### Search over pressure for a chosen lattice parameter c of Al4GaP5 (Imm2)

At which pressure does the lattice parameter c of Al4GaP5 (Imm2) come to 5.4501 Å, within 0.0020 Å? This was answered with PBEsol calculations in VASP. Runs were possible only at 0, 0.5, 1 and 1.5 GPa.

The search started at 0 GPa, which gave 5.4609 Å.

It is known that pressure usually shortens the lattice parameters. Because the current value was too high, 1 GPa was chosen next. It gave 5.4403 Å.

A straight line through the last two runs reached the target at about 0.52 GPa. The nearest available setting, 0.5 GPa, gave 5.4505 Å.

The result fell inside the tolerance, so no further runs were made. The search took three runs.